Find the thickness of a film with (11-20) faces that brings the band gap of HfSiC2 (P3m1) to 1.981 eV within 0.010 eV. Calculations use HSE06@PBE in GPAW. Structural relaxation had been carried out beforehand with LDA. The available settings are 5, 6.7, 8.3 and 10 Å. Runs cannot be performed anywhere else.

We start at 8.3 Å and obtain 2.011 eV. Since the result exceeds the target and one run gives no direction, we next try 6.7 Å and obtain 1.979 eV. That is close enough to the target, so we stop here.